Which of 10 crystals that contain cadmium has a formation energy of -0.534 eV/atom, to within 0.050 eV/atom? Candidates are calculated one after another with rev-vdW-DF2 in VASP 6.6.1.

The table below shows the volume per atom of each candidate, as obtained in earlier calculations.

| candidate | structure | volume per atom (Å³) |
|---|---|---|
| CdPbTe2 | P-3m1 | 36.28 |
| CdPbS2 | Amm2 | 23.88 |
| MnCdCl4 | P2/m | 23.77 |
| Ga2CdSnO6 | P-3m1 | 12.41 |
| ZnCd2O3 | P4mm | 12.92 |
| CdCu2SnO4 | P4mm | 14.07 |
| CdPbS2 | P-6m2 | 31.46 |
| Cd3Sn5O8 | Fmm2 | 17.66 |
| CdSe | zinc blende | 29.12 |
| Mg2CdSnO4 | P4mm | 14.31 |

The search is guided by earlier results for crystals that contain cadmium: in these, a larger volume per atom is mostly accompanied by a higher formation energy.

1. The initial calculation, for Mg2CdSnO4, returns -1.784 eV/atom.
2. With the value too low, CdPbTe2 is chosen next for its larger volume per atom of 36.28 Å³. The calculation returns -0.226 eV/atom.
3. From the last two results, a linear estimate suggests a volume per atom of about 31.94 Å³. The nearest candidate still available is CdPbS2 (P-6m2), with a volume per atom of 31.46 Å³. It returns -0.382 eV/atom.
4. A linear estimate from the two most recent results places the target near a volume per atom of 26.76 Å³. The closest remaining candidate is CdSe (29.12 Å³), which yields -0.562 eV/atom.

The deviation from the target is within the tolerance, which identifies this crystal as the one sought.